A target effective hole mass among crystals that contain beryllium

The task is to find, among 8 crystals that contain beryllium, a crystal with an effective hole mass of 0.202 mₑ, to within 0.020 mₑ, calculating one candidate at a time with WC in GPAW. Here is the minimum direct gap for each candidate, taken from earlier calculations:

| candidate | structure | minimum direct gap (eV) |
|---|---|---|
| BeCd2HgSe4 | Pmm2 | 0.404 |
| ZnBeS2 | P3m1 | 3.124 |
| BeO | P4_2/mnm | 6.948 |
| BeCdSi2As4 | I-4 | 1.149 |
| Be2GeSnAs4 | I-4 | 0.830 |
| Be2C | antifluorite | 4.096 |
| Be3CdSe3S | R3m | 2.530 |
| BeCd2HgTe4 | Pmm2 | 0.614 |

What guides the choice is a trend in earlier results for crystals that contain beryllium: where the minimum direct gap is larger, the effective hole mass is mostly larger too.

Our first pick is Be2GeSnAs4. It comes out at 0.158 mₑ. The value is too low. The next choice is therefore BeCdSi2As4, which has a larger minimum direct gap of 1.149 eV, and its result is 0.190 mₑ. So the search stops here, since this crystal is the one we were after, found after two runs.